A target maximum atomic spin moment among crystals that contain palladium

The goal is to find, among 9 crystals that contain palladium, a crystal with a maximum atomic spin moment of 3.11 μB. A deviation of 0.10 μB is accepted. The maximum atomic spin moment of each candidate is computed separately with PBE in the unnamed plane-wave code. The mean nearest-neighbour distance of each candidate is known from earlier calculations. The values are listed below.

```
candidate  structure  mean nearest-neighbour distance (Å)
Ni12PdPt2       C2/m                               2.4933
Ni5Pd2          Immm                               2.5031
V3Hg8Pd       P4/mmm                               2.9964
FeCoPd2        F-43m                               2.6190
Ni4Pd           R-3m                               2.4932
Co3Ni2Pd2       I4mm                               2.5151
CaCoPdP2       I-4m2                               2.4686
Fe2PdPt5        Fmmm                               2.7169
MnPd2Sb      Heusler                               2.8039
```

The choice of candidates follows a trend seen in earlier results for crystals that contain palladium. In these, a larger mean nearest-neighbour distance usually comes with a larger maximum atomic spin moment. First, Ni12PdPt2 is calculated. The result is 0.75 μB. The value is below the target. The next candidate needs a larger mean nearest-neighbour distance. Fe2PdPt5 has 2.7169 Å and gives 3.16 μB. Fe2PdPt5 gives 3.16 μB, which meets the target. Two runs were made in all.